Among 9 films that contain aluminium, we look for one whose work function lies within 0.030 eV of 4.565 eV. The calculations use VASP at the r2SCAN level, one candidate at a time. For reference, the table below lists the mean nearest-neighbour distance of every candidate, taken from earlier calculations.

```
candidate          crystal structure    film  mean nearest-neighbour distance (Å)
Al3CuPt(11-20)                  P3m1   4.2 Å                               2.5008
AlGaNi2(110)                 Heusler   4.1 Å                               2.4657
NbAl6W(010)                     C2/m   7.7 Å                               2.6421
Ti3Al2Ga(100)                   C2/m  12.6 Å                               2.7674
MgAl2AgAu2(10-10)              P-3m1   3.9 Å                               2.5916
Al2GaInTe3Se(010)               Immm   5.8 Å                               2.7902
Al2NiRh(110)                  P4/mmm   8.3 Å                               2.4669
AlRu2W(110)                  Heusler   8.6 Å                               2.5528
AlPt(001)                      P2_13  12.2 Å                               2.5467
```

In earlier results for films that contain aluminium, crystals whose mean nearest-neighbour distance is larger mostly have a work function that is smaller. This trend steers the search.

We begin with Al2NiRh(110), which gives 4.829 eV.

The result lies above the target. We therefore move to a larger mean nearest-neighbour distance and try AlPt(001) (2.5467 Å), which gives 4.508 eV.

Since the value is too low, Al3CuPt(11-20) is tried next because of its smaller mean nearest-neighbour distance of 2.5008 Å. Its result is 4.753 eV.

After three runs, the workflow stops without finding a suitable crystal. The rule that guided the search, taken together with the values obtained, places the required mean nearest-neighbour distance between 2.5008 Å and 2.5467 Å. No untried candidate lies within that interval. The nearest value came from AlPt(001), with 4.508 eV.